## Searching among crystals that contain gallium for a target effective electron mass

This section identifies a crystal among 13 crystals that contain gallium whose effective electron mass equals 0.175 mₑ within 0.010 mₑ. Each candidate is calculated in turn with WC in GPAW 26.7.0. A preceding relaxation with PBEsol provides the crystal structures used here. The following table collects the band gap of each candidate as obtained in earlier calculations.

```
candidate,structure,band gap (eV)
AlGaO3,Cm,3.116
ScGaIn2O6,R3,2.374
K2NaGaAs2,Ibam,0.924
Al2GaP2N,I-4m2,0.389
Ga2InAs2P,I-4m2,0.355
GaInO3,C2/m,1.383
ScAlGa2O6,R-3,3.758
ScAlGaInO6,R3,3.017
AlGaInAs3,Imm2,0.441
AlGaInP3,P3m1,1.080
ScGaCu2O4,C2/m,1.325
ZnGa4CdO8,F-43m,1.983
AlGaIn2O6,R3,2.127
```

In earlier results for crystals that contain gallium, crystals with a larger band gap mostly show a larger effective electron mass. The search relies on this trend.

1. Our first calculation, for AlGaInP3, gives 0.116 mₑ.
2. A larger band gap should raise the result, so we calculate GaInO3, with 1.383 eV, and find 0.179 mₑ.

This makes it the crystal sought, and the search stops here.